The task: among 12 crystals of space group Pm, find a crystal with a minimum direct gap of 1.21 eV, within 0.04 eV. VASP 6.6.1 with PBE+D3(BJ) calculates one candidate after another.

The table below lists the formation energy of every candidate, taken from earlier calculations.

| candidate | formation energy (eV/atom) |
|---|---|
| Hf4SeS7 | -1.6459 |
| ZrPtSe2S2 | -0.8876 |
| Sb3AsTe4Se2 | -0.1176 |
| MgCdSn2O4 | -1.4995 |
| Bi2Sb2TeSe4S | -0.3165 |
| Ga8Te3Se3S2 | -0.4747 |
| Al8Te2Se5S | -0.5687 |
| Sb4TeSeS2I4 | -0.4720 |
| CrWO6 | -1.8237 |
| Al8Se5S3 | -0.7481 |
| Sn4Se5S3 | -0.4225 |
| Sb4Se3SI4 | -0.4910 |

Among crystals of space group Pm, a higher formation energy mostly goes with a smaller minimum direct gap, as earlier results show. The search uses this to choose its candidates.

1. A first calculation for ZrPtSe2S2 yields 0.64 eV.
2. Since the value is too low, we choose MgCdSn2O4, with a lower formation energy of -1.4995 eV/atom. The calculation gives 1.18 eV.

The search ends with MgCdSn2O4, whose value of 1.18 eV meets the target. In total it needs two runs.